This section looks for the biaxial strain in the (001) plane at which the density of NbWSi2Ge2 (C2/m) comes to 9.251 g/cm³ (to within 0.020 g/cm³). The calculations use LDA in SIESTA. The choice of settings is limited to -1.6, -0.8, 0, +0.8 and +1.6 %, and no further values can be calculated.

The first run, at +1.6 %, gives 8.961 g/cm³. As things stand the result is too low. We know that stretching a crystal usually lowers its density, and this points towards 0 %. That setting gives 9.163 g/cm³. Drawing a straight line through the last two results, we expect the target at about -0.70 %. The nearest setting we can use is -0.8 %. It gives 9.259 g/cm³. The result falls within the tolerance, so no further runs are needed. In all, three runs were made.